Target: a lattice parameter a of 5.4801 Å within 0.0080 Å for KLiNb2O6 (R32). Variable: pressure. Calculations: PBEsol, VASP. The admissible settings are 0, 3, 6 and 12 GPa, and no others.

Starting at 3 GPa: 5.4284 Å. Result so far: too low. Known relation: pressure usually shortens the lattice parameters. Next setting accordingly: 0 GPa. Value: 5.4765 Å. 5.4765 Å at 0 GPa is within the tolerance. Search finished after two runs.